Among 15 single layers, one with an ionisation energy of 6.922 eV is sought, within 0.090 eV. The candidates are calculated one by one with PBE0@PBE in GPAW 26.7.0. Geometries were taken from a PBE+D3(BJ) relaxation done beforehand. For reference, the table gives the band gap of all candidates. The numbers are from earlier calculations.

```
candidate,band gap (eV)
LiBiCl4,4.570
AlOF,8.232
Hf2SnSe3S3,1.913
Zr3HfSe8,1.918
SiGe5P6,3.017
Bi2Te2S,2.139
Ga5In3Se8,3.192
GeSnS4,2.464
NaGeI3,4.373
ZrHf2Se6,1.940
SiGeP2,3.098
NbS2Cl2,3.276
ZrHfSe2S2,2.105
Sn3Se2S4,2.360
BiSbTeSe2,1.992
```

Earlier results for single layers show a trend. Those with a larger band gap mostly have a higher ionisation energy. This trend guides the choice of candidates. For ZrHf2Se6, the first candidate, the ionisation energy is 6.243 eV. This is too low. So a crystal with a larger band gap is next: SiGeP2, with 3.098 eV. It gives 6.372 eV. From a straight line through the last two results, the band gap should be about 8.035 eV. AlOF, with 8.232 eV, is the nearest one left. It gives 9.632 eV. A linear estimate from the last two results points to a band gap near 3.964 eV. The closest remaining candidate is NaGeI3 (4.373 eV). Its result is 6.912 eV. This crystal reaches 6.922 eV within the tolerance. The search stops here.